Finding the share of C replaced by P that gives TaC (rock salt) a chosen mean nearest-neighbour distance

For TaC (rock salt), I searched for the share of C replaced by P that gives a mean nearest-neighbour distance of 2.2153 Å within 0.0100 Å, using calculations with LDA in VASP. The settings available to me were 0, 25, 50, 75 and 100 %, and no others.

My first run, at 50 %, gave 2.3646 Å.
The value was above the target, but with only one run I did not know in which direction to change the setting. I therefore tried 25 % next and got 2.2931 Å.
Since the change was in the right direction but too small, I continued to 0 % and got 2.2128 Å.
The result is within the tolerance, which ended the search after three runs.
Between the runs, the value should pass exactly 2.2153 Å at about 0.8 %, according to an interpolation.